Our goal is a minimum direct gap of 0.608 eV, within 0.040 eV, among 12 crystals that contain arsenic. We run SCAN in GPAW on one candidate at a time. All structures used here were first relaxed with PBEsol.

The table below lists the mean atomic mass of each candidate, which is already known.

```
candidate	structure	mean atomic mass (u)
AlGa2As2P	P3m1	58
Al2BAs2P	P3m1	41
GaInAs2	P-4m2	84
Al5Ga2InSb2As6	Pm	68
In2AsP	P-4m2	84
Al2BAs3	P3m1	48
Mg3As2	P-3m1	45
Al2InAs3	I-4m2	66
Al2Ga4As5P	P3m1	62
AlGa3As2P2	P3m1	56
GaAs	zinc blende	72
GaInAsP	P3m1	73
```

Within crystals that contain arsenic, earlier results link the two properties. Crystals with a higher mean atomic mass mostly have a smaller minimum direct gap, and we pick the next candidate with this in mind.

We start with GaAs, which gives 0.678 eV.

We are above the target. The next crystal, GaInAsP, has a higher mean atomic mass (73 u) and gives 0.617 eV.

This is the one we were looking for, found after two runs.